Silver-doped crystals: screening by substitution energy

The question here is which of the 8 silver-doped crystals comes to a substitution energy of 1.88 eV, to within 0.20 eV. Calculations are done one candidate at a time, with r2SCAN in the unnamed plane-wave code.

The table below lists the distance to the site's neighbours of each candidate, taken from earlier calculations.

| candidate | crystal structure | defect | mean distance to neighbours (Å) |
|---|---|---|---|
| Ni3PtSi4 | Pm | Ag-doped, cell of 32 atoms | 2.60 |
| Al2O3 | R-3c | Ag-doped, cell of 70 atoms | 2.10 |
| Cu3Pd | Cu3Au type | Ag-doped, cell of 32 atoms | 2.62 |
| Mg2Zn5O7 | R3m | Ag-doped, cell of 42 atoms | 2.21 |
| ZrZn2 | cubic Laves | Ag-doped, cell of 24 atoms | 2.63 |
| CaPd5 | P6/mmm | Ag-doped, cell of 36 atoms | 2.71 |
| TiAlCu2 | Heusler | Ag-doped, cell of 32 atoms | 2.67 |
| Cu3SbTe4 | I-42m | Ag-doped, cell of 32 atoms | 2.74 |

For silver-doped crystals, earlier results link a larger distance to the site's neighbours to a lower substitution energy in most cases, so candidates were chosen with this in mind. The search begins with Ag-doped Cu3Pd, whose substitution energy comes out at 0.65 eV. With the result too low, the next choice is Ag-doped Mg2Zn5O7, which has a smaller distance to the site's neighbours (2.21 Å). The calculation gives 4.15 eV. The value is above the target, so Ag-doped Ni3PtSi4 is chosen for its larger distance to the site's neighbours of 2.60 Å. Its result is 2.68 eV. The search was closed at this point. Its rule, together with the values found so far, narrows the distance to the site's neighbours of the crystal sought to between 2.60 Å and 2.62 Å. None of the candidates still untried lies within that range, and the closest result remains Ag-doped Ni3PtSi4's, at 2.68 eV.